The task is to find the strain along [1-100] under uniaxial stress at which ReW2MoSe8 (P3m1) has a maximum atomic spin moment of 0.12 μB, to within 0.02 μB. The calculations use PBE+D3(BJ) in GPAW 26.7.0. The choice of settings is limited to -2, -1, 0, +1 and +2 %.

Starting at +1 % gives 0.32 μB. Too high, but a single point does not tell the direction. The second run, at 0 %, gives 0.24 μB. The last step went the right way but not far enough. The next run, at −1 %, gives 0.12 μB. The result lies within the tolerance, and the target of 0.12 μB is met after three runs.

The table below lists all runs described above, in the order in which they were made.

\begin{tabular}{lr}
\hline
strain (\%) & max. spin moment of an atom (μB) \\
\hline
1 & 0.32 \\
0 & 0.24 \\
-1 & 0.12 \\
\hline
\end{tabular}